Using HSE06@PBE in GPAW 26.7.0, we look for the strain along [1-100] under uniaxial stress at which the band gap of AlGaIn2Se3S (P3m1) comes to 1.262 eV, with a tolerance of 0.010 eV. For the geometry, we rely on a prior relaxation with PBE+D3(BJ). For this question, the available settings are -1.6, -0.8, 0, +0.8 and +1.6 %, and we cannot compute any values in between.

The search starts at 0 %, where the result is 1.322 eV. The value lies above the target. Since a single run does not tell us the direction, we try -1.6 % next and obtain 1.439 eV. The last two runs suggest, by a straight line, that the target lies at about +0.82 %. We therefore run at +0.8 %, the closest available choice, and get 1.257 eV. This meets the target of 1.262 eV within the tolerance, and the search finishes after three runs.